Finding the biaxial strain in the (010) plane at which Si2N2O (Cmc2_1) reaches a target volume per atom

We search for the biaxial strain in the (010) plane at which the volume per atom of Si2N2O (Cmc2_1) equals 12.365 Å³ within 0.040 Å³, using PBE in SIESTA. Runs can only be done at -1.2, 0, +1.2 and +2.4 %. Nothing in between is available.

At +2.4 %, the first calculation yields 12.588 Å³. So far the result is too high. It is known that stretching a crystal usually gives it more volume. This points to 0 % as the next setting, and it gives 12.094 Å³. From a linear estimate through the last two points, the target lies near +1.3 %. The closest available setting, +1.2 %, yields 12.343 Å³. The target of 12.365 Å³ is met within the tolerance, and the search finishes after three runs.